This section describes a search for the biaxial strain in the (0001) plane that brings the density of InNi2Ag (P-6m2) to 8.70 g/cm³, within a tolerance of 0.03 g/cm³. All runs used PBEsol in VASP 6.6.1. Runs could be performed only at -1.5, 0, +1.5 and +3 %.

Starting at 0 %, we obtain 8.93 g/cm³. Our value is too high. We know that stretching a crystal usually lowers its density, so the next setting to try is +1.5 %, and it yields 8.77 g/cm³. The last step helped but was not large enough. A run further on, at +3 %, gives 8.61 g/cm³. Settings +1.5 % and +3 % are adjacent, and their results enclose the target of 8.70 g/cm³. Neither is close enough, however. The best available choice is +1.5 %, which gives 8.77 g/cm³. Drawing a straight line between the two results, one would expect the target near +2.2 %.